The following runs, performed with SevenNet-0+D3(BJ) in SevenNet, seek the biaxial strain in the (0001) plane that brings the mean nearest-neighbour distance of Hf3Se2S4 (P-3m1) to 2.5723 Å, with a tolerance of 0.0006 Å. Calculations are available only at the following settings: 0, +0.5, +1 and +1.5 %.

The initial setting is 0 %, and the corresponding result is 2.5651 Å. So far the result is too low. It is known that stretching a crystal usually moves its atoms apart. The search therefore moves to +1 %, which yields 2.5725 Å. This is close enough to the target of 2.5723 Å to satisfy the tolerance. The search therefore ends, having required two runs. By interpolation between the results, the setting for exactly 2.5723 Å is estimated at about +0.973 %.